**A crystal with a chosen electronic permittivity among crystals that contain strontium**

One candidate at a time, r2SCAN calculations in the unnamed code give the electronic permittivity of 14 crystals that contain strontium, until one reaches 4.149 within 0.100. Previous calculations supply the following values of band gap:

| candidate | structure | band gap (eV) |
|---|---|---|
| Ba3SrO8 | Immm | 2.88 |
| Sr4GeSnO8 | C2/m | 3.53 |
| BaSrCa2Nb2O9 | P-3m1 | 3.61 |
| Sr2SiO4 | I4/mmm | 4.73 |
| Sr4SnPbO8 | C2/m | 2.58 |
| Ba3SrCaO5 | Cm | 2.75 |
| Sr2ZrPdO6 | Fm-3m | 1.73 |
| SrCuTeF | P4/nmm | 1.85 |
| SrTiO3 | R-3 | 4.13 |
| BaSr3CaO5 | Cm | 3.11 |
| SrCa2As2 | P-3m1 | 1.91 |
| BaSr2O3 | Cmcm | 3.18 |
| SrTiO3 | R3c | 2.48 |
| BaSrTe4O12 | Amm2 | 2.54 |

Previous work on crystals that contain strontium shows that their band gaps and electronic permittivities mostly move in opposite directions, which guides the selection.

Starting with BaSr2O3, we obtain an electronic permittivity of 3.850. To raise the result, we choose Ba3SrO8, whose band gap of 2.88 eV is smaller. The calculation gives 3.302. For Ba3SrO8 the value went the wrong way, although the rule of thumb suggested otherwise. The band gap alone does not decide the outcome. To raise the result, we choose SrCa2As2, whose band gap of 1.91 eV is smaller. The calculation gives 6.425. Based on a straight line through the last two values, the target lies at a band gap of approximately 2.62 eV. The closest candidate not yet calculated is Sr4SnPbO8, at 2.58 eV, and its result is 3.934. A straight line through the last two results puts the target at a band gap of about 2.52 eV. Of the remaining candidates, BaSrTe4O12 comes nearest, with 2.54 eV, and it gives 4.131. This crystal is therefore the one sought, and the search ends after five runs.